**Hunting for a particular surface energy among films that contain antimony**

Among 9 films that contain antimony, is there one whose surface energy comes to 0.85 J/m², within 0.02 J/m²? The surface energy of each candidate is worked out in turn, using PBE in VASP 6.6.1.

For each candidate, the mean nearest-neighbour distance has already been calculated. Those values are as follows.

| candidate | crystal structure | film | mean nearest-neighbour distance (Å) |
|---|---|---|---|
| GaAlSb2(010) | Cm | 11.2 Å | 2.7680 |
| AlGaBiSb(11-20) | R3m | 6.7 Å | 2.7192 |
| InNi4Sb(11-20) | P-6m2 | 6.4 Å | 2.5581 |
| BaCdSbF(100) | P4/nmm | 9.3 Å | 2.7239 |
| Ga3SbAsP(010) | Cm | 4.1 Å | 2.4019 |
| AlIn2Sb3(100) | I-4m2 | 9.2 Å | 2.7794 |
| Ba2Sb(100) | I4/mmm | 7.9 Å | 3.5602 |
| In2Ni3Sb2(001) | C2/m | 10.3 Å | 2.5714 |
| NiSb(10-10) | NiAs type | 6.9 Å | 2.5405 |

Earlier results for films that contain antimony show that those with a larger mean nearest-neighbour distance mostly have a lower surface energy, which helps to guide the choice. The search opens with InNi4Sb(11-20), and the result is 1.04 J/m². That is too high, so the next candidate should have a larger mean nearest-neighbour distance: AlIn2Sb3(100), with 2.7794 Å. It gives 0.40 J/m². A straight line through the last two results puts the target at a mean nearest-neighbour distance of about 2.6238 Å. The nearest of the remaining candidates is In2Ni3Sb2(001), at 2.5714 Å, and it gives 0.85 J/m². This crystal is the one the search set out to find.